Selection by mean nearest-neighbour distance from crystals of space group P3m1 that contain carbon

The task in this entry is to find, among 12 crystals of space group P3m1 that contain carbon, one whose mean nearest-neighbour distance is 2.096 Å within 0.010 Å. Each candidate is calculated separately with SevenNet-0 in SevenNet.

The mean atomic mass of each candidate is already known and is listed below.

```
candidate  mean atomic mass (u)
ZrWC                         96
SnGeSiC                      58
Si5GeC6                      24
BaSnCO                       71
ZrSiC2                       36
TaWCN                        98
Ta2NbVC2                     88
CdSiCS                       46
Ta2NbCN2                     82
Ta2WCN2                      98
NbMoSiC                      57
SiSn2CO8                     34
```

The choice is guided by a trend seen earlier for crystals of space group P3m1 that contain carbon. Where the mean atomic mass is higher, the mean nearest-neighbour distance is mostly larger as well.

1. I start with Ta2NbCN2 and obtain 2.225 Å.
2. Too high. I therefore pick SnGeSiC, whose mean atomic mass is lower at 58 u, and obtain 2.092 Å.

This is the crystal I was looking for.